### Selecting a crystal by shear modulus among crystals that contain iodine

Which of 13 crystals that contain iodine has a shear modulus of 9.2 GPa, within 0.6 GPa? The shear modulus is calculated with PET-OMAD-S in UPET, one candidate at a time.

For the candidates, earlier calculations provide the volume per atom listed here.

| candidate | volume per atom (Å³) |
|---|---|
| Tl2Pt4P3I3 (P3m1) | 22.8 |
| RbI (rock salt) | 48.5 |
| Cs3Rb2I3Br2 (I4/mmm) | 49.3 |
| Rb4I3Br (Pm-3m) | 46.6 |
| Sr2IN (R-3m) | 26.0 |
| Ba2CuIO2 (R-3m) | 27.1 |
| RbSnI3 (cubic perovskite) | 45.6 |
| Li4I3Br (Pm-3m) | 24.3 |
| Cs2GeSnI6 (P4/m) | 42.3 |
| ScSnSe2I (I-4m2) | 32.4 |
| CuAg3I4 (P-43m) | 31.8 |
| Ca2SbI (R-3m) | 33.3 |
| SrCaSbI (Pmmm) | 34.5 |

Guiding the choice here is a trend from earlier results for crystals that contain iodine, in which a larger volume per atom mostly comes with a lower shear modulus.

Starting with Ba2CuIO2, the shear modulus comes out as 13.1 GPa. Too high. Next comes ScSnSe2I, whose volume per atom is larger at 32.4 Å³, and it gives 9.6 GPa. That value lies within the tolerance, and the search among crystals ends here after two runs.